**Crystals of space group Cm: looking for a suitable minimum optical phonon frequency**

Among 13 crystals of space group Cm, the aim was to find one whose minimum optical phonon frequency is 46.4 cm⁻¹, give or take 2.0 cm⁻¹. Each candidate was calculated in turn with Stillinger-Weber, using LAMMPS 22 Jul 2025.

The table below gives the bulk modulus for each candidate, taken from earlier calculations.

| candidate | bulk modulus (GPa) |
|---|---|
| Zn2Cd3HgS6 | 68 |
| Zn5Te3Se2 | 72 |
| Zn4Cd2Te3S3 | 71 |
| Cd4TeS3 | 56 |
| Zn4TeS3 | 86 |
| Zn2Cd2SeS3 | 68 |
| ZnCd3HgSe5 | 56 |
| Zn5SeS4 | 82 |
| Zn2CdSe2S | 70 |
| Hg4TeS3 | 60 |
| Hg4Se3S | 55 |
| CdHg2S3 | 66 |
| Cd10Se9S | 54 |

For crystals of space group Cm, previous results suggest that where the bulk modulus is higher, the minimum optical phonon frequency is mostly higher too. I let that guide the search.

1. For CdHg2S3, the first candidate, the minimum optical phonon frequency came out as 65.0 cm⁻¹.
2. Too high, so I moved to a crystal with a lower bulk modulus, namely Cd4TeS3 (56 GPa), which gave 74.4 cm⁻¹.
3. With Cd4TeS3 the search went backwards, despite the rule of thumb, so the bulk modulus evidently isn't everything. Being above the target, this pointed towards a lower bulk modulus, so I took Cd10Se9S next, with a bulk modulus of 54 GPa, and got 41.8 cm⁻¹.
4. Drawing a straight line through the two latest results gives about 54 GPa for the bulk modulus. Hg4Se3S, at 55 GPa, is the nearest of the remaining crystals, and its result was 47.1 cm⁻¹.

So this is the crystal in question, and the search ended after four runs.